For MgGa2SiO6 (P-6m2), we want to find the pressure at which the lattice parameter a comes to 3.1956 Å, within 0.0009 Å. We answer this with calculations using PBE in SIESTA. The settings available to us are limited to 0, 1.5, 3 and 4.5 GPa, so the search has to stay within these values.

As a starting point we choose 0 GPa, and the calculation gives 3.2142 Å. At this point the result is too high. Here a basic fact helps us: pressure usually shortens the lattice parameters. Following it, we choose 1.5 GPa for the next run and obtain 3.2080 Å.

The last two runs define a straight line, and that line reaches the target near 4.5 GPa. The closest setting on offer is 4.5 GPa. It gives 3.1958 Å. That result lies within the tolerance, and we can stop here. The search took three runs.